We want to find the pressure at which Ti3Al2Mo3C4 (P3m1) has a lattice parameter a of 2.999 Å, allowing 0.002 Å either way. Each run is a calculation with r2SCAN in VASP 6.6.1. Runs are available at 0, 2.5, 5, 7.5 and 10 GPa and at no other settings.

We start at 5 GPa and get 3.008 Å.

Our current value is too high. Because pressure usually shortens the lattice parameters, the next run uses 7.5 GPa, and the result is 2.998 Å. We are now close enough to the target of 2.999 Å, and the search is complete after two runs.